At what thickness of a film with (11-20) faces does the minimum direct gap of MgZnSeS (P3m1) reach 2.644 eV, within 0.030 eV? Calculations with PBE in Quantum ESPRESSO answer this. The available settings are 4.1, 6.1, 8.1 and 10.1 Å. No others can be computed.

The first setting tried is 4.1 Å. It yields 3.078 eV. The value from the first run is too high. That run used an extreme setting, so every remaining setting lies on one side. We try 6.1 Å next and get 2.654 eV. That is within the tolerance, so no further run is needed. Total: two runs.